# Strain along [001] under uniaxial stress needed to reach a target volume per atom in Ba2TaBiO6 (C2/m)

The task is to find the strain along [001] under uniaxial stress at which Ba2TaBiO6 (C2/m) has a volume per atom of 15.146 Å³, to within 0.005 Å³. The calculations use LDA in SIESTA 5.4.2. Calculations are available only at the following settings: -0.75, 0, +0.75 and +1.5 %.

A first calculation at 0 % yields 15.175 Å³.

Because stretching a crystal usually gives it more volume, a result that is too high tells us which side to search on. The next run uses -0.75 % and gives 15.144 Å³. Since this lies within the tolerance, the search is finished.